ScNbO4 (P-4m2): density against pressure

At which pressure does the density of ScNbO4 (P-4m2) reach 5.39 g/cm³, within 0.02 g/cm³? Calculations with PBE in VASP answer this. Runs are possible only at 0, 4, 8 and 16 GPa.

The search begins with a run at 0 GPa, which gives 5.15 g/cm³.

So far the result is too low. Since pressure raises the density, the next run uses 8 GPa. The result is 5.38 g/cm³. This is within the tolerance of the target, 5.39 g/cm³. The search ends here, after two runs.